Using PBE+D4 in VASP 6.6.1, I calculate the ionisation energy of one candidate at a time, looking among 8 films with (100) faces for a value of 7.0 eV within 0.1 eV. Structures had been relaxed with PBE prior to these runs.

Known band gaps from earlier calculations, one per candidate:

| candidate | crystal structure | film | band gap (eV) |
|---|---|---|---|
| KAlClF3(100) | – | 7 Å, Cl at the surface | 5.1 |
| Zn2CdSeS2(100) | Imm2 | 4.0 Å | 2.3 |
| KAlF4(100) | – | 7 Å, F at the surface | 6.4 |
| KAlHF3(100) | – | 7 Å, H at the surface | 5.6 |
| InHO2(100) | Pmn2_1 | 6.7 Å | 1.6 |
| Mg5TeSe3S(100) | Imm2 | 8.6 Å | 2.0 |
| Ga2O3(100) | C2/m | 18.2 Å | 2.0 |
| Al2O3(100) | C2/m | 11.6 Å | 4.3 |

I rely on a trend from earlier results for films with (100) faces: those whose band gap is larger mostly have an ionisation energy that is higher.

1. The first candidate is KAlHF3(100), and its ionisation energy comes out as 7.2 eV.
2. The result is above the target. Next is KAlClF3(100), whose band gap is smaller at 5.1 eV. It gives 7.8 eV.
3. Contrary to the rule of thumb, the result for KAlClF3(100) drifted away from the target. The band gap is not the only factor. Since the value is above the target, Al2O3(100) is chosen for its smaller band gap of 4.3 eV. Its result is 6.9 eV.

The result is close enough to 7.0 eV. I take this crystal as the answer.